The goal is to find, among 9 crystals of space group P-3m1 that contain tellurium, a crystal whose Fermi velocity is 3.1 ×10⁵ m/s to within 0.1 ×10⁵ m/s. The Fermi velocity was computed with PBEsol in FLEUR, candidate by candidate.

These are the candidates, along with their mean atomic mass, which is already known:

| candidate | mean atomic mass (u) |
|---|---|
| CrAgTe2 | 103.77 |
| PdPtTe2 | 139.18 |
| MnZnTe2 | 93.88 |
| ZnCoTe2 | 94.88 |
| ZnNiTe2 | 94.82 |
| CrAuTe2 | 126.04 |
| CrCuTe2 | 92.69 |
| FeNiTe2 | 92.43 |
| LiTiTe2 | 77.50 |

Earlier results for crystals of space group P-3m1 that contain tellurium show that a higher mean atomic mass mostly goes with a higher Fermi velocity, so that's a useful guide for picking the next candidate.

The first calculation is for CrAgTe2. It gives 4.2 ×10⁵ m/s. Since the result is above the target, I picked a crystal with a lower mean atomic mass, FeNiTe2 with 92.43 u, and got 3.0 ×10⁵ m/s. It's within the tolerance, so this is the one. Total: two runs.